### Target lattice parameter a of Si3Ge (P-6m2): scan over share of Si replaced by P

This search looked for the share of Si replaced by P at which Si3Ge (P-6m2) had a lattice parameter a of 3.8264 Å, within 0.0020 Å. All runs used LDA in CP2K 2026.2. Calculations were possible only at 0, 1.85, 4.17 and 16.67 %, so the search was restricted to these settings.

Starting at 16.67 %, the calculation returned 3.8703 Å.

The first result, obtained at the end of the available range, was too high. Only one direction was left to search, and 1.85 % was tried next. It gave 3.8322 Å.

Since the last step had not gone far enough, the next run was at 0 %. The result was 3.8272 Å.

With this result inside the tolerance, the search was complete after three runs.